**Search over the strain along [0001] under uniaxial stress for a target minimum direct gap in Al3AsP2 (P3m1)**

Objective: the strain along [0001] under uniaxial stress at which Al3AsP2 (P3m1) has a minimum direct gap of 2.518 eV, to within 0.006 eV. Method: HSE06@PBE as implemented in GPAW 26.7.0. The calculations used structures relaxed at the PBE level. Calculations are available only at the following settings: -1, -0.5, 0, +0.5 and +1 %.

An initial run at +0.5 % gives 2.575 eV. Since the value is too high and its dependence on the setting is unknown, a second point at 0 % is calculated: 2.545 eV. A straight line through the last two runs reaches the target at about -0.45 %. The nearest available setting, -0.5 %, gives 2.515 eV. This lies within the tolerance, and the search ends.